### Pressure as a means to set the net spin moment per atom of CrInFeCu (P4mm)

For CrInFeCu (P4mm), the net spin moment per atom is to reach 1.21 μB, within 0.01 μB. The pressure needed for this is found with PBE calculations in SIESTA 5.4.2. The geometry of each crystal was relaxed beforehand, using PBEsol. The available runs are limited to 0, 2, 4 and 8 GPa.

The first run, at 0 GPa, gives 1.33 μB. Too high a result at the end of the range leaves only one direction open. The first run gave such a result. The next run therefore uses 4 GPa. It yields 1.27 μB. By a linear estimate from the last two runs, the target lies at about 8.0 GPa. The next run is at 8 GPa, the closest setting. It gives 1.22 μB. This lies close enough to the target of 1.21 μB. The search stops after three runs.